### Al4Sb3As (Amm2) and the biaxial strain in the (001) plane needed for a target mean nearest-neighbour distance

We look for the biaxial strain in the (001) plane that brings the mean nearest-neighbour distance of Al4Sb3As (Amm2) to 2.6057 Å, within 0.0010 Å, using PBE calculations in VASP. Only the settings -0.8, 0, +0.8 and +1.6 % are available for calculation.

Starting at +1.6 %, we get 2.6137 Å.

The value so far is too high. Since stretching a crystal usually moves its atoms apart, the next run moves to +0.8 %, which gives 2.6063 Å.

This one is within the tolerance, and the search finishes.